# Candidates from crystals that contain aluminium with a prescribed mean nearest-neighbour distance

We sought, among 13 crystals that contain aluminium, a crystal with a mean nearest-neighbour distance of 2.5516 Å, within 0.0300 Å. The mean nearest-neighbour distance was calculated for one candidate at a time with PET-OMAD-S in UPET.

The mean atomic mass of each candidate is already known and is listed below.

| candidate | structure | mean atomic mass (u) |
|---|---|---|
| AlGa3SbAsP2 | R3m | 61.8 |
| Al2CoCu | Cmme | 44.1 |
| Al3Ga2 | Immm | 44.1 |
| Al3Ga2Sb4As | Cm | 78.2 |
| AlGaIn2O6 | P-6m2 | 42.2 |
| Al2In2Sb3N | R3m | 82.9 |
| Al2PN | P4/mmm | 24.7 |
| Al6RhIr | P-6m2 | 57.1 |
| AlGaInN3 | Cm | 42.3 |
| Al3InAs3P | Pm | 56.4 |
| AlBP2 | R3m | 24.9 |
| HfAlAu | half-Heusler | 134.1 |
| Al2In2SbAs3 | Fmm2 | 78.8 |

Previous results for crystals that contain aluminium show a general tendency for the mean nearest-neighbour distance to be larger when the mean atomic mass is higher, and candidates were chosen with this in mind.

For Al2CoCu, taken first, the result is 2.4844 Å.

As the result falls short of the target, we turned to Al3InAs3P, whose mean atomic mass is higher (56.4 u). The calculated value is 2.4431 Å.

For Al3InAs3P, the value departs from the target instead of approaching it. The mean atomic mass alone therefore does not account for the trend. Since the result is too low, a candidate with a higher mean atomic mass was selected, namely AlGa3SbAsP2 (61.8 u), which gives 2.4047 Å.

The calculation for AlGa3SbAsP2 runs counter to the rule of thumb, indicating that factors other than the mean atomic mass also play a role. Being below the target, this result points to a higher mean atomic mass. Al3Ga2Sb4As, with 78.2 u, was therefore calculated next and gives 2.5790 Å.

This is the crystal sought, identified after four runs.